The task is to find, among 15 crystals of space group I-4m2, a crystal with a volume per atom of 21.7 Å³, to within 0.9 Å³, calculating one candidate at a time with LDA in GPAW. Each candidate's mean atomic mass is already available, as listed here:

```json
[
  {"candidate": "NaAgPtH4", "mean atomic mass (u)": 47},
  {"candidate": "TiSiO4", "mean atomic mass (u)": 23},
  {"candidate": "Ge5Sn", "mean atomic mass (u)": 80},
  {"candidate": "GeBi2Te4", "mean atomic mass (u)": 143},
  {"candidate": "MgHg2Te3", "mean atomic mass (u)": 135},
  {"candidate": "CdHg2Te3", "mean atomic mass (u)": 149},
  {"candidate": "BeCd2Te2S", "mean atomic mass (u)": 87},
  {"candidate": "GeBi2Te2Se2", "mean atomic mass (u)": 129},
  {"candidate": "ZrSiO4", "mean atomic mass (u)": 31},
  {"candidate": "InGeBiS4", "mean atomic mass (u)": 75},
  {"candidate": "Ga3Sb2P", "mean atomic mass (u)": 81},
  {"candidate": "In2BP3", "mean atomic mass (u)": 56},
  {"candidate": "HfSiO4", "mean atomic mass (u)": 45},
  {"candidate": "Cu2IN", "mean atomic mass (u)": 67},
  {"candidate": "NbWO4", "mean atomic mass (u)": 57}
]
```

For crystals of space group I-4m2, earlier results show that the mean atomic mass and the volume per atom mostly rise together, with a higher mean atomic mass going along with a larger volume per atom, and that guides the search.

Our first pick is In2BP3. It comes out at 19.5 Å³.

We're below the target, so we pick Cu2IN, whose mean atomic mass of 67 u is higher. That gives 18.8 Å³.

The rule of thumb let us down with Cu2IN, whose result moved away from the target. The mean atomic mass is only part of the picture, and we continue. Since that is too low, Ga3Sb2P, with a higher mean atomic mass of 81 u, is next. Result: 24.9 Å³.

The linear estimate from the last two results is a mean atomic mass of about 74 u. Of those left, InGeBiS4 is nearest, with 75 u, and it comes out at 21.8 Å³.

This is the one we wanted, and the search ends after four runs.